## Finding a suitable effective hole mass among crystals of space group C2/m

The question was which of 8 crystals of space group C2/m would reach an effective hole mass of 2.0 mₑ, to within 0.1 mₑ. To answer it, the effective hole mass was calculated for one candidate after another with PBEsol, using the unnamed plane-wave code. For each candidate, the band gap was known from earlier calculations. The values were as follows.

\begin{tabular}{lr}
\hline
candidate & band gap (eV) \\
\hline
YSc8Ga2InN12 & 0.35 \\
Lu2Sn2O7 & 2.46 \\
Sc2Al2InN5 & 1.73 \\
SnCS4 & 0.95 \\
SiGeSn2O8 & 1.60 \\
Sc2Al2SiO8 & 3.80 \\
Ti3GeO8 & 1.41 \\
MgTiO3 & 2.83 \\
\hline
\end{tabular}

Since earlier results for crystals of space group C2/m mostly paired a larger band gap with a larger effective hole mass, this was used to decide which candidate to try.

The first calculation was for MgTiO3, and the result was 2.2 mₑ. Because the result was too high, the search turned to a smaller band gap. Lu2Sn2O7, with a band gap of 2.46 eV, gave 2.0 mₑ. The result was within the tolerance, so this crystal was the one looked for.